Finding the thickness of a film with (10-10) faces that gives HgTe (wurtzite) the wanted electron affinity

I ran r2SCAN+D4 in VASP 6.6.1 to find the thickness of a film with (10-10) faces at which HgTe (wurtzite) reaches an electron affinity of 3.932 eV. The tolerance was 0.030 eV. The geometries come from an earlier relaxation with PBEsol. That is not the method behind the values here. The runs are limited to 4, 8, 12 and 16 Å.

At 8 Å, the first result is 4.112 eV. The value is above the target. With a single run the direction is unclear, so I tried 4 Å. That gives 3.941 eV. That is within the tolerance, so the search stops here.